## Shear strain between [1-100] and [11-20] and the band gap of MgI2 (CdI2 type)

At which shear strain between [1-100] and [11-20] does the band gap of MgI2 (CdI2 type) come to 3.06 eV, within a tolerance of 0.01 eV? This is established through calculations with PBE+D3(BJ)+SOC using SIESTA 5.4.2. The set of permitted settings comprises 0, +1.12, +2.25 and +3.38 % and nothing beyond these.

The starting point is 0 %, which gives 3.14 eV.

At the limit of the range the value obtained was higher than required. The search therefore moves inward to +2.25 %, for which the calculation gives 3.06 eV. With this result the target of 3.06 eV is met within the tolerance, and the search is complete.